**Searching among crystals that contain gallium for a target minimum direct gap**

Among 9 crystals that contain gallium, one is sought with a minimum direct gap of 0.79 eV, within 0.07 eV. Since each minimum direct gap must be calculated with PBE+D3(BJ) in CP2K 2026.2, the candidates are taken one by one. The following table gives the volume per atom of the candidates, as obtained in earlier calculations.

| candidate | volume per atom (Å³) |
|---|---|
| GaInS2 (R3m) | 23.764 |
| GaIn2AsP2 (Imm2) | 24.824 |
| Ga2PN (P-4m2) | 15.570 |
| Al2GaInP4 (P3m1) | 21.516 |
| GaIn3TeSe3 (P3m1) | 29.898 |
| AlGa3O6 (Cm) | 10.586 |
| Ga3As2P (P3m1) | 22.149 |
| Al2GaP3 (P3m1) | 20.311 |
| Ga2O3 (C2/m) | 10.900 |

Earlier results for crystals that contain gallium show that those with a larger volume per atom mostly have a smaller minimum direct gap. This guides the choice of the next candidate.

The calculation for GaIn2AsP2, the first candidate, yields 0.46 eV.

The result falls short of the target. The next candidate therefore has a smaller volume per atom: Ga3As2P (22.149 Å³), which gives 0.67 eV.

A straight line through the last two results puts the target at a volume per atom of about 20.620 Å³. Of the remaining candidates, Al2GaP3 comes nearest (20.311 Å³), and it gives 2.15 eV.

The last two results indicate, by a linear estimate, a volume per atom of roughly 22.000 Å³. Among those left, Al2GaInP4 with 21.516 Å³ is nearest, and its result is 1.10 eV.

The search is therefore concluded without a crystal that meets the target of 0.79 eV. On the evidence collected and by the search rule, the volume per atom of the wanted crystal should lie between 21.516 Å³ and 22.149 Å³. No candidate that has not yet been computed lies in this range. Of the crystals examined, Ga3As2P came closest, with 0.67 eV.